Suppose we want the transverse strain of Al4Ga4AsN7 (Pm) to be 0.396 %, within 0.040 %. At which strain along [100] under uniaxial stress does this happen? We find out through calculations with PET-OMat-S, run in UPET. Only -1.6, -0.8, +0.8 and +1.6 % are available as settings for the runs, and any answer must be chosen from among them.

To get started, we calculate at +0.8 % and obtain -0.183 %.

Since the result so far is too low and since a crystal that is stretched in one direction usually shrinks across it, the sensible next step is -1.6 %. Running it gives 0.380 %.

This is close enough to 0.396 % to count as a match, so no further runs are needed. In total we made two runs.